The question is at which pressure the lattice parameter a of Cu3Ag3SnSb (Pmm2) reaches 4.4952 Å, within 0.0060 Å. Calculations with PET-OMat-S in UPET 0.3.1 answer it. The calculations cover only the settings 0, 4, 8 and 16 GPa.

Starting at 0 GPa, the value is 4.5309 Å.

So far the value is too high. It is known that pressure usually shortens the lattice parameters. The search therefore moves to 4 GPa, which gives 4.4920 Å. This meets the target of 4.4952 Å within the tolerance. The search is complete.